Using GPAW with PBE, a series of runs for SiSnC2 (P3m1) was made to locate the biaxial strain in the (0001) plane that gives a band gap of 1.148 eV to within 0.010 eV. At -2.4, -1.2, 0, +1.2 and +2.4 %, and at no other setting, runs could be performed.

Starting at 0 %, the calculation yields 1.109 eV. To see which way to move from a value that is too low, the setting is changed to +1.2 %, where the result is 1.150 eV. That is close enough to 1.148 eV, and the search concludes after two runs. Between the runs, interpolation gives about +1.14 % as the setting for exactly 1.148 eV.